The biaxial strain in the (001) plane at which the minimum direct gap of K2NbSbO6 (P4/mmm) comes to 1.73 eV, within 0.02 eV, is sought. Calculations were performed with PBEsol in VASP 6.6.1. No settings other than -2.4, -1.6, -0.8 and 0 % were considered in the calculations.

First, a run at 0 % is performed, giving 1.33 eV. The extreme setting used first gave too low a value. Consequently, only the settings on one side were left to be tried, and the run with -1.6 % followed, yielding 1.59 eV. A straight line through the last two runs reaches the target at about -2.46 %. The nearest available setting is -2.4 %, which gives 1.72 eV. The target 1.73 eV is thereby reached within the tolerance, and no further runs were made.